## Choosing one of the crystals that contain tin by its density

The question here was which of the 10 crystals that contain tin reaches a density of 3.1 g/cm³ to within 0.2 g/cm³. I used r2SCAN in VASP and calculated the candidates one after the other. Before calculating anything, I listed the known mean atomic mass of every candidate.

| candidate | mean atomic mass (u) |
|---|---|
| Hg4SnS5 (R-3m) | 108.14 |
| In2SnF6 (Fm-3m) | 51.37 |
| SnCO4 (R-3m) | 32.45 |
| Al6AuSn (P4/nmm) | 59.70 |
| Si6GeSn (Amm2) | 44.98 |
| RbK3Sn2I12 (P1) | 109.05 |
| Nb3Sn (Cu3Au type) | 99.36 |
| AgAuSn2 (Pnnm) | 135.56 |
| Zn3Sn (I4/mmm) | 78.71 |
| Si4SnC5 (I-4m2) | 29.11 |

Since earlier results for crystals that contain tin show that a higher mean atomic mass mostly means a higher density, I used the mean atomic mass to decide where to look next.

1. For Si6GeSn, the first candidate, I got a density of 3.4 g/cm³.
2. To bring the result down, I went to SnCO4, which has a lower mean atomic mass (32.45 u). Its result was 3.0 g/cm³.

So this is the crystal I was searching for, and I stopped at this point.